Tuning the Drude plasma energy of Pt (fcc) by pressure

We want to find the pressure at which Pt (fcc) has a Drude plasma energy of 9.008 eV, within 0.010 eV. The runs are done with PBEsol, using FLEUR. We should keep in mind that runs can only be made at the following settings: 0, 1.5, 3, 4.5 and 6 GPa.

The first calculation is done at 0 GPa. It gives 8.902 eV. The first run used a setting at one end of the available range, and its value came out too low. Only settings on one side remain, so the next run uses 3 GPa. It gives 9.003 eV. The result is close enough to the target of 9.008 eV, and no further runs are needed.